I used PBE+D3 in VASP to find which of 11 single layers reaches an ionisation energy of 8.8 eV. The tolerance was 0.1 eV, and each run covered one candidate.

Earlier calculations give the band gap of each candidate. Here they are:

```
candidate  band gap (eV)
CdF2                 3.8
Bi2Te3               1.0
Bi2Se3               0.9
P                    0.9
ZnAl2S4              1.6
CuTe2Cl              0.8
CuTe2Br              0.9
MgAl2S4              2.2
CdBr2                3.3
As2Se3               0.7
BiSbTe3              0.8
```

Earlier results tell us something about single layers. When the band gap is larger, the ionisation energy is mostly higher too. I relied on that.

The first candidate is ZnAl2S4. Its ionisation energy comes out as 5.1 eV. This falls short. CdF2 has a larger band gap, 3.8 eV, so I tried it next. It gives 8.8 eV. So this is the crystal that meets 8.8 eV.